At which biaxial strain in the (001) plane does the mean nearest-neighbour distance of Ba2LaAg5S6 (C2/m) reach 2.6054 Å, give or take 0.0005 Å? Calculations with PBEsol in VASP can answer that. The possible settings are -2.4, -1.2, 0, +1.2 and +2.4 %. Runs at other values are not an option.

The first run, at 0 %, gives 2.6066 Å.

With the current value too high, we can use a simple physical fact. Stretching a crystal usually moves its atoms apart. Following this, the search moves to -1.2 % and obtains 2.6041 Å.

Neither -1.2 % nor 0 % works. These neighbouring settings give results on either side of the target of 2.6054 Å, but both fall outside the tolerance. The best we can do is 0 %, which gives 2.6066 Å, while a straight line between the two results crosses the target at about -0.6 %.